Using PBEsol in GPAW 26.7.0, we search for the share of Hf replaced by Zr that brings the density of states near the Fermi level of HfRe2 (P6_3/mmc) to 0.877 states/eV per atom, accepting any result within 0.004 states/eV per atom. The available settings are 0, 25, 50, 75 and 100 %, and any answer must come from this list.

A first run at 50 % yields 0.896 states/eV per atom.

This is too high. A single run says nothing about which way the value moves, so we tried 25 % as well and got 0.877 states/eV per atom. The value is within the tolerance, and we stopped the search at this point, after two runs in total.